A series of PET-MAD-S 1.6 calculations with UPET 0.3.1 was used to identify the strain along [100] under uniaxial stress at which the transverse strain of CsLaNb2O7 (P4/mmm) comes to 0.30 %, within 0.05 %. Calculations are available only at the following settings: -2, -1, +1 and +2 %.

The search started at +2 % with a result of −0.52 %. It is known that a crystal that is stretched in one direction usually shrinks across it. As the value so far was too low, the search moved to +1 %, where the result was −0.27 %. A straight line through the last two runs reaches the target at about −1.3 %. The nearest available setting, −1 %, gives 0.27 %. With the target of 0.30 % reproduced within the tolerance, the search is complete.